Calculations with PBEsol in GPAW 26.7.0 were used to determine the strain along [001] under uniaxial stress at which the uniaxial stress of La3Al2FeO9 (P4/mmm) reaches 4.464 GPa, within 0.500 GPa. No settings other than -2, -1, +1 and +2 % were considered in the calculations.

The search is started at -2 %, where -6.315 GPa is obtained. The next run used +1 %, which gave 2.843 GPa. This setting was chosen on the side indicated by physics, since more stretching needs more tensile stress and the preceding value was too low. By a linear estimate from the last two runs, the target lies at about +1.5 %. The run is made at the nearest available setting, +2 %, and gives 5.470 GPa. No setting met the tolerance. The target 4.464 GPa lies between the results for the neighbouring settings +1 % and +2 %, but neither result falls within the tolerance. The closest result, 5.470 GPa, was obtained with +2 %. A linear interpolation between the two results reaches the target at about +1.6 %.

All runs described above are listed in the table below, in the order in which they were carried out.

```
strain (%)  uniaxial stress (GPa)
-2                         -6.315
1                           2.843
2                           5.470
```